The in-plane stress of FeNi6Pt (Fm-3m) should come to 7.826 GPa, within 0.800 GPa. Runs with PBE in Quantum ESPRESSO 7.5 search for the biaxial strain in the (111) plane that gives it. Settings are limited to -2, -1, +1 and +2 %.

A first run at -2 % yields -9.427 GPa. The value so far is too low. Since more stretching needs more tensile stress, the next run uses +1 %, which gives 3.886 GPa. Drawing a straight line through the last two results puts the target near +1.9 %. The closest available setting is +2 %, which gives 7.279 GPa. This is within tolerance of the target, so the search ends.